Target: a minimum direct gap of 2.60 eV, within 0.10 eV, among 14 crystals of three elements. Each candidate is calculated with PBEsol in VASP, one after the other. For each candidate, the formation energy is already known from earlier calculations:

<table>
<tr><th>candidate</th><th>formation energy (eV/atom)</th></tr>
<tr><td>W2MoO9 (P-3m1)</td><td>-2.11</td></tr>
<tr><td>NaMgF3 (cubic perovskite)</td><td>-3.22</td></tr>
<tr><td>Sr3SbP (Pmm2)</td><td>-0.84</td></tr>
<tr><td>CdPbSe2 (P-4m2)</td><td>-0.38</td></tr>
<tr><td>Hf2Pb3S7 (I4/mmm)</td><td>-0.89</td></tr>
<tr><td>Li2As2C (I4/mmm)</td><td>0.27</td></tr>
<tr><td>Ca3Ta2O8 (R-3m)</td><td>-3.00</td></tr>
<tr><td>TiSiO4 (P-3m1)</td><td>-2.90</td></tr>
<tr><td>Hf3SnO8 (P-4m2)</td><td>-3.14</td></tr>
<tr><td>Ga5As3P2 (Cm)</td><td>-0.35</td></tr>
<tr><td>GaAl3As4 (Cc)</td><td>-0.40</td></tr>
<tr><td>SrHfSe3 (P4mm)</td><td>-1.44</td></tr>
<tr><td>Mg3PH3 (Pm-3m)</td><td>-0.14</td></tr>
<tr><td>NbBiO4 (P-1)</td><td>-2.23</td></tr>
</table>

Among crystals of three elements, a higher formation energy mostly goes with a smaller minimum direct gap, according to earlier results. This guides the choice of candidates.

For TiSiO4, the first candidate, the result is 3.28 eV. To lower the result, the search moves to a higher formation energy, choosing NbBiO4 (-2.23 eV/atom). Its result is 2.55 eV. This crystal is the one that was looked for, and the search ends after two runs.